Calculations with PBEsol, run in CP2K 2026.2, are used to find the biaxial strain in the (0001) plane at which ScAlN2 (P-3m1) has a mean nearest-neighbour distance of 2.122 Å to within 0.001 Å. Calculations are restricted to -0.75, 0, +0.75 and +1.5 %, with no values in between.

Starting at 0 % gives 2.131 Å.

Current value: too high. As stretching a crystal usually moves its atoms apart, the search turns to −0.75 %, which returns 2.122 Å.

That is close enough to 2.122 Å, and the search finishes here.